The strain along [010] under uniaxial stress required for SiGe4C5 (Cm) to have a volume per atom of 12.586 Å³, within a tolerance of 0.005 Å³, is found through a series of GFN1-xTB calculations in tblite 0.8.0. Calculations are available only at the settings 0, +0.5, +1 and +1.5 %.

The search begins at +1.5 %, where the result is 12.626 Å³.

It is known that stretching a crystal usually gives it more volume. As the result so far is too high, the search moves to +1 %, where the value is 12.589 Å³.

The target of 12.586 Å³ is thereby met within the tolerance, and the search ends after two runs.